## A target band gap on the k-point mesh among crystals that contain manganese

The aim is to find, among 11 crystals that contain manganese, a crystal whose band gap on the k-point mesh is 4.21 eV within 0.09 eV. Each candidate is calculated in turn with PBE+U in VASP. Zero stands for any gap under 0.1 eV.

From earlier calculations, the formation energy of every candidate is already known.

| candidate | formation energy (eV/atom) |
|---|---|
| Mn2Cr3FeO8 (R-3m) | -2.21 |
| Rb2Mn6O7 (P4_2/mnm) | -1.85 |
| K2Na6Mn5O10 (Cm) | -1.70 |
| V2MnAs2O10 (Fdd2) | -2.03 |
| MnCu2O4 (Imma) | -1.21 |
| Mn2Ga4O9 (Pbam) | -1.99 |
| K4MnNi3F12 (R-3m) | -2.74 |
| Mn2InMo4O17 (P-3m1) | -1.75 |
| MnGa2As3O12 (C2) | -1.86 |
| Mn4CrB3O10 (Cm) | -2.40 |
| SrMnTlO3 (Cmce) | -2.00 |

Earlier results for crystals that contain manganese link formation energy and band gap on the k-point mesh: where the formation energy is higher, the band gap on the k-point mesh is mostly smaller. This rule guides the search.

1. Calculated first, Mn2Ga4O9 gives a band gap on the k-point mesh of 0.58 eV.
2. Too low, so the search moves to a lower formation energy. K4MnNi3F12, at -2.74 eV/atom, gives 4.18 eV.

Its result matches the target of 4.21 eV within the tolerance, and the search stops after two runs.